HfSeS (P3m1): finding the biaxial strain in the (0001) plane that gives the wanted minimum direct gap

We want the minimum direct gap of HfSeS (P3m1) to be 2.375 eV, give or take 0.010 eV. The setting we change is the biaxial strain in the (0001) plane. Each run is a G0W0@LDA calculation in ABINIT. We did not relax the structures with the same method. That step was done with PBE+D3(BJ). Pick from -0.5, 0, +0.5 and +1 %. Those are the only settings we can run.

The first run, at 0 %, gives 2.259 eV. Too low. We do not yet know which way the setting should move. A second run at +1 % gives 2.381 eV.

Good, that is within the tolerance. No more runs are needed. For exactly 2.375 eV, we would need about +0.951 %, by interpolation between the runs.